The band gap of As2Se3 (single layer) is to reach 1.39 eV, within 0.01 eV, by choice of the strain along a shortest lattice vector under uniaxial stress. Runs use PBEsol in the unnamed plane-wave code. The available settings are limited to -1.6, -0.8, 0, +0.8 and +1.6 %.

At 0 % the result is 1.42 eV. The result lies above the target, and a single run gives no direction. The run at +1.6 % gives 1.49 eV. The last two runs, joined by a straight line, put the target at about -0.69 %. The run at -0.8 %, nearest available, gives 1.37 eV. The search ends without a match. The results for -0.8 % and 0 %, which are neighbours, bracket 1.39 eV, yet both fall outside the tolerance. The closest is -0.8 % at 1.37 eV, and linear interpolation puts the target near -0.48 %.